Our goal is a crystal with an elastic constant C11 of 231.5 GPa, allowing 9.0 GPa either way. There are 10 crystals that contain silicon to choose from, and each calculation, done with PET-OMat-S in UPET, covers one of them.

Earlier calculations give the volume per atom for each candidate, as listed here.

| candidate | structure | volume per atom (Å³) |
|---|---|---|
| NbWMo2Si2C2 | P3m1 | 12.94 |
| Co3PtSi4 | R3 | 11.81 |
| Cr6SiSnB | P-6 | 12.30 |
| Si5SnPbC5 | P3 | 13.60 |
| SiPb3Se | P3m1 | 31.00 |
| Si5C | I-4m2 | 16.65 |
| Ba2EuSi6 | P-3m1 | 23.99 |
| Pt2Ir2SiGe | P3m1 | 15.72 |
| NbSiC2 | P-4m2 | 12.49 |
| ZrCo6Si6 | P6/mmm | 12.06 |

This trend holds for crystals that contain silicon in earlier results: a larger volume per atom mostly comes with a lower elastic constant C11. It helps us decide which candidate to try.

First up is NbWMo2Si2C2, with a result of 334.7 GPa. Too high a result points to a larger volume per atom, and Si5C, at 16.65 Å³, is calculated next, yielding 194.8 GPa. A straight line through the last two results puts the target at a volume per atom of about 15.68 Å³. Of the remaining candidates, Pt2Ir2SiGe comes nearest (15.72 Å³), and it gives 305.6 GPa. The search ends without finding a suitable crystal. By our rule and the values computed so far, the volume per atom should lie between 15.72 Å³ and 16.65 Å³, yet none of the remaining candidates falls there. The closest result was for Si5C, which gave 194.8 GPa.